The question was at which biaxial strain in the (001) plane the mean nearest-neighbour distance of AsSI (Pnma) comes to 2.5265 Å, within 0.0004 Å. I answered it by calculations with rev-vdW-DF2 in VASP 6.6.1. As it stands, we can compute results at -2, -1, 0, +1 and +2 % and at no other settings.

The calculation at 0 %, the first of the series, gave 2.5243 Å. The result is too low, but a single run cannot indicate the direction. A second run at -1 % gave 2.5263 Å. As this is within the tolerance, no further runs were needed. The search took two runs in total.